A numerical search through films that contain silicon for a wanted ionisation energy

Using SIESTA with PBEsol, I determine which of 13 films that contain silicon has an ionisation energy of 5.251 eV, to within 0.090 eV, by calculating one candidate after another. Known values of the band gap, from earlier calculations, for each candidate:

```
candidate,crystal structure,film,band gap (eV)
SrCaAl4Si4(11-20),–,"8 Å, Sr at the surface",0.28
Si2Ge3Sn(100),I-4m2,"8.1 Å, H-capped",0.90
Si3N4(0001),P6_3/m,5.9 Å,2.19
Si5Ge(010),Imm2,"11.6 Å, H-capped",0.86
Lu2Si2O7(110),C2/m,15.9 Å,4.13
SiGe3(11-20),P3m1,"5.9 Å, H-capped",2.07
Si2SO3(100),–,"8 Å, S at the surface",0.52
Si3GeC2(100),Imm2,8.0 Å,0.17
Si3C(11-20),R3m,3.4 Å,0.61
Si2GeSn(11-20),R3m,"4.1 Å, H-capped",2.10
MgSiN2(110),I-42d,8.1 Å,2.57
Si4H(111),–,"13 Å, H-capped, H at the surface",0.90
SiO2(001),P4_32_12,5.3 Å,3.48
```

In earlier results for films that contain silicon, the ones with a larger band gap have mostly shown a higher ionisation energy. This guides which candidate I try next.

For the first candidate, Si3GeC2(100), the result is 5.117 eV.

With the result below the target, I go to a larger band gap and calculate SrCaAl4Si4(11-20) (0.28 eV). It gives 3.305 eV.

The result for SrCaAl4Si4(11-20) moved away from the target, against the rule of thumb. The band gap is clearly not all that counts. I continue the search. With the result below the target, I go to a larger band gap and calculate MgSiN2(110) (2.57 eV). It gives 5.211 eV.

This crystal is the one I was looking for, so the search ends here.